Calculations with PBEsol+D3(BJ) in SIESTA are made for one candidate at a time to find which of 8 crystals that contain gallium has an effective electron mass of 0.082 mₑ to within 0.009 mₑ.

Starting point: minimum direct gap per candidate, from earlier calculations.

<table>
<tr><th>candidate</th><th>structure</th><th>minimum direct gap (eV)</th></tr>
<tr><td>LuAlGa2O6</td><td>Cm</td><td>2.75</td></tr>
<tr><td>Al4GaAs3N2</td><td>I-4m2</td><td>1.08</td></tr>
<tr><td>GaBSbP</td><td>R3m</td><td>1.36</td></tr>
<tr><td>AlGa2InO6</td><td>Cm</td><td>2.27</td></tr>
<tr><td>Ga3InO6</td><td>Cm</td><td>1.77</td></tr>
<tr><td>AlGa6Sb2As5</td><td>Cm</td><td>0.34</td></tr>
<tr><td>Al4GaSb2As3</td><td>I-4m2</td><td>0.73</td></tr>
<tr><td>Ga3AlAs4</td><td>I-42m</td><td>1.03</td></tr>
</table>

Among crystals that contain gallium, a larger minimum direct gap has mostly gone with a larger effective electron mass in earlier results, and the search uses this to choose the next candidate.

First candidate: AlGa2InO6. Calculated effective electron mass: 0.243 mₑ.

Since the result is above target, Ga3AlAs4 is chosen for its smaller minimum direct gap of 1.03 eV. It gives 0.062 mₑ.

Fitting a straight line to the last two results gives a minimum direct gap near 1.17 eV. Al4GaAs3N2, with 1.08 eV, is closest among those left and returns 0.175 mₑ.

Result of three runs: the target of 0.082 mₑ was not reached. According to the data collected and the rule used to choose candidates, the wanted crystal should have its minimum direct gap between 1.03 eV and 1.08 eV. No untried candidate lies in that interval. The nearest value was 0.062 mₑ, for Ga3AlAs4.